# Looking through crystals that contain calcium for a given formation energy

So here's the problem: of 15 crystals that contain calcium, which one has a formation energy of -2.3941 eV/atom, to within 0.1000 eV/atom? We'll compute the formation energy one candidate at a time, with r2SCAN in VASP 6.6.1.

So before starting, here is the mean nearest-neighbour distance of each candidate, as found in earlier calculations.

| candidate | mean nearest-neighbour distance (Å) |
|---|---|
| CaMgC2O6 (R-3) | 1.48 |
| Ca2Ge (Pnma) | 3.03 |
| CaZnIN (R3m) | 2.51 |
| Ca3SiO (Imma) | 2.51 |
| Ca4Bi2PN (Amm2) | 2.74 |
| SrCaN (P2/c) | 2.47 |
| Ca4I5Br3 (Cm) | 3.00 |
| CaNiO2 (P4/mmm) | 2.03 |
| Na3CaYSe4 (P-43m) | 2.81 |
| CaCo2Se4 (spinel) | 2.49 |
| CaSnO3 (R3m) | 2.10 |
| CaS2 (I4/mmm) | 2.40 |
| Ca3Ag3AsP2 (P-62m) | 2.78 |
| CaZrO3 (I4/mcm) | 2.16 |
| Ca3ZrHfO7 (I4mm) | 2.14 |

For crystals that contain calcium, the mean nearest-neighbour distance and the formation energy have mostly risen together in earlier results: a larger mean nearest-neighbour distance, a higher formation energy. That tells us where to look next. Let's begin with CaZnIN. Its formation energy is -0.7346 eV/atom. Since that's too high, we look for a smaller mean nearest-neighbour distance. For CaNiO2 the mean nearest-neighbour distance is 2.03 Å, and the result is -2.1123 eV/atom. The value is above the target, so we move to CaMgC2O6, with its smaller mean nearest-neighbour distance of 1.48 Å. It gives -2.3623 eV/atom. This is close enough to the target of -2.3941 eV/atom, so the search can stop with this crystal.